For NaAgBrCl (R3m), the biaxial strain in the (0001) plane is sought at which the mean nearest-neighbour distance equals 2.861 Å to within 0.001 Å. The calculations employ PBE and were run in GPAW 26.7.0. Calculations can be carried out only at the following settings: 0, +1, +2 and +3 %.

The initial run was made at 0 % and produced 2.850 Å. Because stretching a crystal usually moves its atoms apart, a value that is too low indicates which side of the range to pursue. The run at +2 % was chosen on that basis and yields 2.858 Å.

A straight line through the last two runs reaches the target at about +2.8 %. The nearest available setting is +3 %, which gave 2.861 Å. This value agrees with the target of 2.861 Å within the tolerance, and the search ends here.